Take MnFeNi5Pd (Immm). Which biaxial strain in the (010) plane gives it a maximum atomic spin moment of 3.263 μB, to within 0.006 μB? We'll find out by running PBEsol in the unnamed plane-wave code. The choices are -1.2, 0, +1.2 and +2.4 %. Those are the only settings we can run.

Start with 0 %. It comes out at 3.197 μB. That's too low. One run doesn't tell us which way to go. So we try +2.4 % next. It gives 3.263 μB. That is within the tolerance. We stop here.